We search 8 films with (10-10) faces for one with an electron affinity of 3.67 eV to within 0.07 eV, running RPBE calculations in SIESTA 5.4.2 one candidate at a time. All calculations start from structures relaxed earlier with PBE.

Earlier calculations give the band gap of each candidate, listed below.

| candidate | crystal structure | film | band gap (eV) |
|---|---|---|---|
| MgCdSe2(10-10) | P6_3mc | 3.7 Å | 2.53 |
| Mg3Cd3Te2SeS3(10-10) | P31m | 6.5 Å | 2.38 |
| TlBiTe2(10-10) | R-3m | 6.6 Å | 0.15 |
| BN(10-10) | wurtzite | 13.3 Å | 3.89 |
| BP(10-10) | wurtzite | 16.6 Å | 0.55 |
| GaAs(10-10) | wurtzite | 10.6 Å | 1.08 |
| InN(10-10) | wurtzite | 6.2 Å | 0.82 |
| Ca2PbF6(10-10) | P-3m1 | 10.4 Å | 4.76 |

Earlier results give us a hint for films with (10-10) faces. Those whose band gap is larger mostly have an electron affinity that is smaller, so we pick candidates with that in mind.

We start with Mg3Cd3Te2SeS3(10-10), whose electron affinity comes out as 3.32 eV.

We need to go up, so we try a smaller band gap: GaAs(10-10) at 1.08 eV, which gives 3.66 eV.

This crystal is the one we were looking for, and the search stops here.